Search over pressure for a target minimum direct gap of KMgF3 (cubic perovskite)

At which pressure does the minimum direct gap of KMgF3 (cubic perovskite) reach 10.007 eV, within 0.060 eV? HSE06@PBE calculations in GPAW 26.7.0 answer this. The geometries were relaxed with PBEsol prior to these calculations. The answer is limited to the computed settings, which are 0, 3, 6 and 9 GPa.

The search begins at 3 GPa with a result of 10.143 eV.
This is too high, and one run does not show which way to go, so a second run is made at 0 GPa. It gives 9.834 eV.
Neither 0 GPa nor 3 GPa, two neighbouring settings, gives a result within the tolerance, although the target of 10.007 eV lies between them. Setting 3 GPa is closer, with 10.143 eV. The target would be reached at about 1.7 GPa on a straight line between the two.